### Search among crystals that contain phosphorus for a given maximum instantaneous d-shell moment

Which of 15 crystals that contain phosphorus has a maximum instantaneous d-shell moment of 1.86 μB within 0.04 μB is determined by PBEsol+DMFT calculations in w2dynamics, one candidate at a time. Structural relaxation preceded these calculations and was done with r2SCAN. DMFT describes the paramagnet at 600 K. The maximum lasting d-shell moment of each candidate is known from earlier calculations:

| candidate | structure | max. lasting moment of a d shell (μB) |
|---|---|---|
| RhP2 | P2_1/c | 0.00 |
| Mo2P3 | P-6m2 | 0.05 |
| ScPdP | half-Heusler | 0.00 |
| Mo6As5P | P-62m | 0.08 |
| NbNi4P2 | P4_2/mnm | 0.13 |
| Nb2P3 | P-6m2 | 0.12 |
| MoP | rock salt | 0.34 |
| CrP2 | C2/m | 0.10 |
| Ta2V2Si4As3P | I4mm | 0.10 |
| Ta2V2Si4AsP3 | I4mm | 0.08 |
| CaMnPF | P4/nmm | 4.17 |
| TaVSi2AsP | P4mm | 0.09 |
| Mn2P | I4/mcm | 0.75 |
| TaVSi2P2 | P4mm | 0.11 |
| TaWMoP3 | R3 | 0.11 |

In crystals that contain phosphorus, earlier results link a larger maximum lasting d-shell moment mostly to a larger maximum instantaneous d-shell moment. This trend guides which candidate comes next.

RhP2 comes first and gives 1.20 μB. To raise the result, Mn2P is chosen for its larger maximum lasting d-shell moment of 0.75 μB. It gives 2.08 μB. Linear estimation from the last two results suggests a maximum lasting d-shell moment near 0.56 μB. Among the remaining crystals, MoP with 0.34 μB is closest and gives 1.83 μB. The result meets the target of 1.86 μB within tolerance, and the search ends with this crystal after three runs.